Sought: a crystal among 9 films that contain antimony with a minimum direct gap of 1.307 eV, to within 0.040 eV. Calculations use PBE in VASP, one candidate after another.

Each candidate's mean nearest-neighbour distance is known from earlier calculations and appears in the following table.

| candidate | crystal structure | film | mean nearest-neighbour distance (Å) |
|---|---|---|---|
| Al3Sb2P(100) | I-4m2 | 4.2 Å | 2.49 |
| Al8SbAs4P2N(11-20) | – | 8 Å, N at the surface | 2.30 |
| GaIn4Sb5(010) | Cm | 7.0 Å | 2.80 |
| InAlSb2(11-20) | R3m | 6.8 Å | 2.73 |
| GaSb(110) | zinc blende | 17.6 Å | 2.68 |
| AlGa2SbP2(11-20) | P3m1 | 8.1 Å | 2.42 |
| Al4SbAs2P(11-20) | R3m | 10.2 Å | 2.45 |
| BaCd2BiSb(11-20) | P3m1 | 7.4 Å | 3.02 |
| Ga4InSb2As3(010) | Imm2 | 4.3 Å | 2.52 |

Within films that contain antimony, mean nearest-neighbour distance and minimum direct gap mostly move in opposite directions in earlier results, with a larger mean nearest-neighbour distance giving a smaller minimum direct gap. This guides which candidate comes next.

1. Calculated first, GaSb(110) gives a minimum direct gap of 0.371 eV.
2. The value falls short, so the next candidate has a smaller mean nearest-neighbour distance: Al8SbAs4P2N(11-20) (2.30 Å), giving 1.301 eV.

This crystal is the one that was looked for, so the search ends here.